### Search among crystals that contain chlorine for a target effective electron mass

For 10 crystals that contain chlorine, the question is which one has an effective electron mass of 0.43 mₑ within 0.01 mₑ. Runs use PBE with FLEUR, one crystal at a time. Before these calculations, all structures had been relaxed with PBEsol.

For each candidate, the band gap is known from earlier calculations:

```
candidate                   band gap (eV)
CsKAgSbCl6 (F-43m)                    1.2
Cs2AgSbCl6 (Fm-3m)                    1.2
CsRb3Cl4 (Im-3m)                      5.1
RbKPtCl6 (F-43m)                      1.8
CsGeCl3 (cubic perovskite)            0.7
Li2CuCl3 (P-3m1)                      2.5
KNaHCl (I-4m2)                        3.8
Sr3PCl3 (Pm-3m)                       1.6
Cs3RbCl4 (Im-3m)                      5.2
CsCl (CsCl type)                      5.4
```

The candidates are crystals that contain chlorine. Earlier results for crystals that contain chlorine indicate that a larger band gap mostly comes with a larger effective electron mass, and this guides which candidate is tried. KNaHCl comes first and gives 0.82 mₑ. Too high: the search moves to a smaller band gap, choosing CsKAgSbCl6 (1.2 eV). The result is 0.36 mₑ. A linear estimate through the last two points gives a band gap of about 1.6 eV, so Sr3PCl3, at 1.6 eV, is next. It yields 0.43 mₑ. With 0.43 mₑ, Sr3PCl3 meets the target of 0.43 mₑ.